Finding the strain along [001] under uniaxial stress that gives Sr3P4 (Fdd2) the wanted density

This entry tracks the search for the strain along [001] under uniaxial stress that brings the density of Sr3P4 (Fdd2) to 3.554 g/cm³, within 0.004 g/cm³, using PBEsol calculations in GPAW. We only have calculations at 0, +1.5, +3 and +4.5 %, so those are the settings to choose from.

A first calculation at 0 % comes out at 3.641 g/cm³. So far the result is too high. We know that stretching a crystal usually lowers its density, so the search moves to +1.5 %. That run gives 3.612 g/cm³. From the last two runs, a linear estimate gives roughly +4.5 %. The next run is at +4.5 %, the nearest available, and gives 3.553 g/cm³. That counts as a match for the target, and the search ends here after three runs.